The task is to find, among 10 crystals that contain copper, a crystal with a minimum direct gap of 1.05 eV, within 0.07 eV. Candidates are calculated one at a time with optB88-vdW in VASP 6.6.1. The crystal structures had been relaxed beforehand with r2SCAN.

For every candidate, the mean atomic mass is known in advance, as listed here.

| candidate | structure | mean atomic mass (u) |
|---|---|---|
| CuAgSb2S4 | Pmn2_1 | 67.9 |
| K2CuSbCl6 | Fm-3m | 47.6 |
| Na2CuPS4 | I-4 | 33.6 |
| CuRhO2 | R-3m | 49.6 |
| CuAu2PS4 | I-4 | 77.1 |
| Li2CuPS4 | I-4 | 29.6 |
| CuAg2PS4 | I-4 | 54.8 |
| ScInCu2O4 | P-3m1 | 43.9 |
| CuAgSb2O4 | Pmn2_1 | 59.9 |
| CuAgSb2Se4 | Pmn2_1 | 91.4 |

In earlier results for crystals that contain copper, the minimum direct gap is mostly smaller when the mean atomic mass is higher. This relation is used to select the next candidate.

Candidate 1 is CuAgSb2S4, and the result is 0.82 eV.

The value lies below the target, so CuAgSb2O4, whose mean atomic mass is lower at 59.9 u, is calculated next. It gives 0.19 eV.

The result for CuAgSb2O4 moved away from the target, contrary to the working rule, so the mean atomic mass does not determine the outcome alone. The search continues. Since the value falls short of the target, a crystal with a lower mean atomic mass is chosen next. This is Na2CuPS4, at 33.6 u, which gives 2.26 eV.

A linear estimate based on the last two results points to a mean atomic mass of about 49.0 u, and CuRhO2, the nearest remaining candidate at 49.6 u, yields 1.09 eV.

This crystal therefore meets the criterion, and the search stops after four runs.